# Among crystals that contain arsenic: a crystal with a specified band gap

Calculations with HSE06@PBE in GPAW are run on one candidate at a time to find which of 12 crystals that contain arsenic has a band gap of 0.83 eV, within 0.06 eV. The crystal structures had been relaxed beforehand with PBEsol.

Each candidate's mean atomic mass is known in advance:

| candidate | mean atomic mass (u) |
|---|---|
| Al2GaAs2P (Cm) | 51 |
| Ga3As2P (P6_3mc) | 65 |
| Al6AsP5 (P-4m2) | 33 |
| Al2In2SbAs3 (Amm2) | 79 |
| GaAlAs2 (P2/m) | 62 |
| Al2In6SbAsP6 (Cm) | 70 |
| KMgAs (P6_3mc) | 46 |
| MgHgAs2O7 (C2) | 44 |
| Al8BiAs7 (Pmm2) | 59 |
| AlGa5As6 (R3) | 69 |
| Ca2AsBr (P3m1) | 59 |
| Ga5As3P2 (Imm2) | 64 |

The choice is guided by earlier results for crystals that contain arsenic: where the mean atomic mass is higher, the band gap is mostly smaller. A first calculation, for Al6AsP5, gives 2.12 eV. As the value is above the target, Al2GaAs2P is chosen next for its higher mean atomic mass of 51 u. It yields 2.08 eV. Above target. Next is AlGa5As6, whose mean atomic mass is higher, at 69 u. It returns 1.35 eV. Too high, so the search moves to a higher mean atomic mass and takes Al2In2SbAs3, with 79 u. The result is 0.86 eV. That matches the target of 0.83 eV within the tolerance, so this is the crystal looked for, found after four runs.